**Which of the crystals that contain aluminium has the wanted minimum direct gap**

This record follows a search through 10 crystals that contain aluminium for a minimum direct gap of 5.722 eV, within 0.080 eV. Each candidate is calculated in turn with PBE+D3, using PySCF. Before these calculations, all structures had been relaxed with PBE.

The mean atomic mass of each candidate is already known and is listed below.

\begin{tabular}{lrr}
\hline
candidate & structure & mean atomic mass (u) \\
\hline
Ga3AlAs4 & P3m1 & 67 \\
AlInAsP & Pmm2 & 62 \\
Al2AsP & P3m1 & 40 \\
AlGa2InO6 & R3 & 38 \\
AlGa3P4 & P3m1 & 45 \\
GaAlN2 & Pmn2\_1 & 31 \\
Al2O3 & R-3c & 20 \\
GaAlSb2 & Pmn2\_1 & 85 \\
GaAlP2 & Pmn2\_1 & 40 \\
GaAlN2 & P3m1 & 31 \\
\hline
\end{tabular}

Earlier results for crystals that contain aluminium show that those with a higher mean atomic mass mostly have a smaller minimum direct gap. This guides the choice of the next candidate.

1. We start with Al2AsP. Its minimum direct gap is 1.858 eV.
2. Since the value falls short of the target, GaAlN2 (Pmn2_1) was taken next because of its lower mean atomic mass of 31 u. The result is 2.612 eV.
3. Too low. Moving to a lower mean atomic mass, the search takes Al2O3, at 20 u, which returns 5.720 eV.

This crystal is the one the search was for. It took three runs to find it.